For Cs2O (R-3m), we look for the biaxial strain in the (0001) plane that gives a density of 4.617 g/cm³ (within 0.008 g/cm³). Calculations with r2SCAN in VASP will tell us. Our choice is limited to -2.25, -1.5, -0.75 and 0 %. Any other setting is outside what we can compute.

We begin with a run at -1.5 %. It returns 4.601 g/cm³. Physics tells us that stretching a crystal usually lowers its density. The value is too low, so we step to -2.25 %. The result is 4.639 g/cm³. So the available settings are not fine enough. The target of 4.617 g/cm³ falls between the results for -2.25 % and -1.5 %, two neighbours, and both miss. The closer result is for -1.5 %: 4.601 g/cm³. A linear estimate places the target at about -1.82 %.